**A survey of crystals of three elements for a prescribed density**

Among 12 crystals of three elements, a crystal is sought with a density of 4.051 g/cm³, within a tolerance of 0.200 g/cm³. The density of each candidate is calculated in turn with PBE, using VASP 6.6.1. The following table lists the candidates together with their known mean atomic mass.

| candidate | structure | mean atomic mass (u) |
|---|---|---|
| AlBO3 | R-3c | 17 |
| Mg2TeS | P-4m2 | 52 |
| Mg6HgS7 | R-3m | 41 |
| W3Si5Ge | Imm2 | 85 |
| Ga7Sb4P3 | Imm2 | 76 |
| AlCuRu2 | Pmm2 | 73 |
| LiAlTe2 | R3m | 72 |
| Zr2HfSe6 | Immm | 93 |
| HfAgS2 | R3m | 88 |
| ScClO | P4/nmm | 32 |
| TaNbO5 | Imma | 51 |
| Na2ZnSe2 | Ibam | 54 |

Among crystals of three elements, a higher mean atomic mass has in earlier results mostly gone together with a higher density. The search draws on this tendency.

For Mg2TeS, the first candidate, the calculation yields 3.061 g/cm³. Since the value falls short of the target, the next candidate should have a higher mean atomic mass. The choice falls on Na2ZnSe2 (54 u), which gives 3.648 g/cm³. Being too low, this value points to a crystal with a higher mean atomic mass. LiAlTe2, with 72 u, is calculated next and gives 3.929 g/cm³. This identifies the crystal sought, and the search concludes after three runs.